Which of 9 crystals that contain selenium has a minimum direct gap of 0.48 eV, within 0.07 eV? We calculated the minimum direct gap one candidate at a time with PBE+D3(BJ) in CP2K 2026.2. We took structures that had already been relaxed with r2SCAN. We already had the mean atomic mass of each candidate, listed here.

| candidate | mean atomic mass (u) |
|---|---|
| Zn3SeS2 (P3m1) | 56.5 |
| GaAgSe2 (I-42d) | 83.9 |
| RbLiSe (half-Heusler) | 57.1 |
| MgCd2HgSe4 (Cm) | 95.7 |
| Mg3TeSeS (P3m1) | 51.9 |
| Mg2Hg2SeS3 (R3m) | 78.1 |
| Cd3SeS2 (P3m1) | 80.1 |
| Si3GeSeN4O (P1) | 30.8 |
| RbAgSe (half-Heusler) | 90.8 |

Among crystals that contain selenium, a higher mean atomic mass has mostly gone with a smaller minimum direct gap in earlier results, and this guides which candidate to try.

A first calculation for RbLiSe yields a minimum direct gap of 2.11 eV.

The value is above the target, and the next candidate therefore has a higher mean atomic mass. For RbAgSe, with 90.8 u, the result is 0.43 eV.

The result falls within the tolerance, so this is the crystal the search was looking for.